Calculations with r2SCAN+D3(BJ)-ATM in the unnamed plane-wave code are made for one candidate after another, to find which of 14 crystals that contain oxygen has a transverse speed of sound of 6.1 km/s within 0.1 km/s.

The following table lists the mean atomic mass of each candidate, which is already known.

```
candidate	structure	mean atomic mass (u)
La2YAl3O9	P-3m1	39.4
MgZnAl4O8	F-43m	23.3
ZrSi3O8	P2/m	25.3
ZrHfO4	Pmmn	55.6
TiSiO4	F-43m	23.3
LaTaSiGeO8	I-4m2	45.7
ScInO3	R3c	41.6
Al2O3	R-3c	20.4
Mg3ZnSn2O8	R-3m	36.0
LaTaSi2O8	I-4m2	42.0
LaTaGe2O8	I-4m2	49.4
KLaHf2O6	P4/mmm	63.1
SrCaHf2O6	Cmmm	58.1
Ba2TaAlO6	P4/mmm	57.9
```

For crystals that contain oxygen, previous results indicate that the transverse speed of sound is mostly lower where the mean atomic mass is higher. Candidates are chosen accordingly. The calculation for LaTaGe2O8, the first candidate, gives a transverse speed of sound of 3.2 km/s. As the value is below the target, Al2O3 is tried next, having a lower mean atomic mass (20.4 u). It yields 6.5 km/s. Since the result is too high, ZrSi3O8 is chosen next for its higher mean atomic mass of 25.3 u. The result is 6.0 km/s. This lies within the tolerance of the target, and the crystal is the one looked for. The search ends after three runs.